# Search over biaxial strain in the (0001) plane for a target density in WTeS (P-3m1)

This section determines the biaxial strain in the (0001) plane at which WTeS (P-3m1) has a density of 9.670 g/cm³, within 0.020 g/cm³, using LDA in GPAW 26.7.0. Only the following settings are available for the runs: -2.25, -1.5, -0.75 and 0 %.

At 0 %, the first run gives 9.342 g/cm³. Because stretching a crystal usually lowers its density, a value that is too low calls for a move toward -1.5 %. The run there gives 9.561 g/cm³. Drawing a straight line through the last two results puts the target near -2.25 %, so the next run is at -2.25 %. It gives 9.675 g/cm³. The target of 9.670 g/cm³ is met within the tolerance, and no further runs are needed.

For reference, the complete set of runs is tabulated here in chronological order.

```
strain (%)  density (g/cm³)
0                     9.342
-1.5                  9.561
-2.25                 9.675
```